For Si (diamond), the lattice parameter a should reach 3.62 Å, within 0.10 Å. The task is to find the share of Si replaced by C at which this happens. Each run is a revPBE calculation in ABINIT. The set of possible settings is 0, 37.5, 62.5 and 100 %, and no others can be run.

The first run, at 0 %, gives 5.49 Å. A value above the target at the end of the range leaves only one direction open. The run with 62.5 % comes next and gives 4.21 Å. A straight line through the last two runs reaches the target at about 91 %. The nearest available setting is 100 %. It gives 3.58 Å. This result is within the tolerance of the target. The search ends here.